The problem is to find which of 11 crystals that contain lutetium has a shear modulus of 26 GPa, within 2 GPa. The shear modulus is calculated with SevenNet-l3i5+D3(BJ) in SevenNet 0.13.0, for one candidate at a time. The mean nearest-neighbour distance of each candidate is known from earlier calculations and is listed in the following table.

| candidate | structure | mean nearest-neighbour distance (Å) |
|---|---|---|
| LuAl3O6 | R-3 | 1.91 |
| LuScAl2O6 | P-3m1 | 1.92 |
| Lu3YO6 | Pm | 2.21 |
| LuNbSi2O8 | I-4m2 | 1.72 |
| LuScF6 | P-3m1 | 2.15 |
| LaLu2YO6 | Pm | 2.23 |
| LuAlGa2S6 | R3 | 2.41 |
| LuScNi2Sb2 | R3m | 2.63 |
| La4Lu2ScAlO12 | Cm | 2.13 |
| LaLuAl2O6 | P4/mmm | 2.00 |
| LuYO3 | P3m1 | 2.24 |

The choice is guided by a tendency seen in earlier results for crystals that contain lutetium: a larger mean nearest-neighbour distance mostly goes with a lower shear modulus.

The first calculation, for LuAl3O6, yields a shear modulus of 97 GPa.

Too high a value calls for a larger mean nearest-neighbour distance. The next candidate is LuAlGa2S6, at 2.41 Å, and it yields 27 GPa.

The result matches the target of 26 GPa within the tolerance, so this is the crystal we were looking for.